Our aim was to locate the biaxial strain in the (010) plane at which NbWMo2Se8 (Pmm2) has a volume per atom of 18.65 Å³, allowing a deviation of 0.04 Å³, and we did this through a series of GFN1-xTB calculations in tblite. Our runs are restricted to -0.8, 0, +0.8 and +1.6 %, which means any answer must come from among these points.

The first run, at 0 %, gave 18.92 Å³. Since stretching a crystal usually gives it more volume, and the value found so far was too high, the search shifted to -0.8 %, where the result was 18.66 Å³. The target of 18.65 Å³ is therefore met at -0.8 %, where the value is 18.66 Å³, and two runs were needed to get there.